This search concerns Cs2TiCl6 (Fm-3m): which pressure brings its minimum direct gap to 2.87 eV, within 0.01 eV? Each run is a calculation with TASK in GPAW 26.7.0. Structural relaxation had been carried out earlier with PBEsol, not with the method of these calculations. The available settings are limited to 0, 1.5, 3, 4.5 and 6 GPa, and no runs can be made at other values.

At 0 GPa, the first calculation yields 2.98 eV. Since the first run was made at an extreme setting and returned a value that was too high, the search can continue in one direction only. The next run used 1.5 GPa and gave 2.93 eV.

Drawing a straight line through the last two results places the target at about 3.3 GPa. The run is made at 3 GPa, the nearest setting, and gives 2.89 eV. The last step went the right way but not far enough, so the next run is at 4.5 GPa. It gives 2.87 eV. This agrees with the target of 2.87 eV within the tolerance. The search stops.

The following table gives every run described so far, in order of execution.

| pressure (GPa) | minimum direct gap (eV) |
|---|---|
| 0 | 2.98 |
| 1.5 | 2.93 |
| 3 | 2.89 |
| 4.5 | 2.87 |